**Finding a crystal with a target elastic constant C12 among crystals that contain calcium**

Out of 8 crystals that contain calcium, which has an elastic constant C12 of 36 GPa, within 1 GPa? I computed candidates one after another with LDA in CP2K.

Each candidate's volume per atom, from earlier calculations:

```
candidate             volume per atom (Å³)
CaSe (rock salt)                    24.609
Ca2Si (antifluorite)                29.229
CaIn2O4 (spinel)                    14.021
Ca3SbCl3 (Pm-3m)                    28.033
Ca2Ge (antifluorite)                29.559
Ca4P2O (I4/mmm)                     20.717
Ca2Sn (antifluorite)                33.801
CaCd (CsCl type)                    25.775
```

Among crystals that contain calcium, those with a larger volume per atom have mostly had a lower elastic constant C12 in earlier results. That guides which candidate to try.

First candidate CaSe, result 20 GPa. As the value fell short of the target, Ca4P2O, whose volume per atom is smaller at 20.717 Å³, was calculated next and gave 22 GPa. Fell short. Next, CaIn2O4, whose volume per atom is smaller at 14.021 Å³, gives 126 GPa. The search stops here with no candidate found. Both the data so far and the guiding rule point to a volume per atom between 14.021 Å³ and 20.717 Å³. No untried crystal has one in that range. The closest after three runs was the value for Ca4P2O, 22 GPa.